For HgCdTe2 (P3m1), the share of Cd replaced by Zn is varied until the mean nearest-neighbour distance lies within 0.006 Å of 2.767 Å. The mean nearest-neighbour distance at each setting is calculated with PET-OMAD-S in UPET. Runs are available only at 0, 25, 50, 75 and 100 %.

Run 1 at 75 %: 2.725 Å.
Too low, but one run gives no direction. A second run at 100 % yields 2.700 Å.
The last two results, joined by a straight line, point to about 33 %. We run the nearest available setting, 25 %, and obtain 2.769 Å.
The value falls inside the tolerance, and the search ends here.